Finding a crystal with a given density of states near the Fermi level among crystals of four elements

Of 13 crystals of four elements, one was sought with a density of states near the Fermi level of 0.21 states/eV per atom, within 0.04 states/eV per atom. The density of states near the Fermi level was calculated candidate by candidate, using PBEsol in Quantum ESPRESSO 7.5. Known from previous calculations, the mean nearest-neighbour distance of the candidates was as follows.

| candidate | structure | mean nearest-neighbour distance (Å) |
|---|---|---|
| Sr2RuSnO6 | C2/m | 2.0912 |
| AgAuPdSn2 | P3m1 | 2.7294 |
| LaNi2SiGe | I4mm | 2.4891 |
| Mn2NiAgSb2 | R3m | 2.5474 |
| MnCoPd3Pt3 | P-4m2 | 2.6987 |
| Ag2PdSnO4 | I-4m2 | 2.1196 |
| Al2InAsN2 | P3m1 | 2.0426 |
| TiSiSnC | Pmn2_1 | 2.1767 |
| HfTi3Al2C2 | P3m1 | 2.3105 |
| LiNbNCl | P-6m2 | 2.2966 |
| MnNiRhPb | F-43m | 2.6875 |
| Zr2VMn4W | R-3m | 2.5927 |
| ZrHfRu2Sb2 | R3m | 2.7030 |

For crystals of four elements, earlier results showed mean nearest-neighbour distance and density of states near the Fermi level rising together: where the mean nearest-neighbour distance was larger, the density of states near the Fermi level was mostly higher as well. The candidates were chosen accordingly. First candidate: Ag2PdSnO4. Its density of states near the Fermi level came out as 0.32 states/eV per atom. The last result was above the target. Next was Al2InAsN2, chosen for its smaller mean nearest-neighbour distance of 2.0426 Å, and it gave 0.19 states/eV per atom. That matched the target of 0.21 states/eV per atom within the tolerance, and the search among crystals stopped here.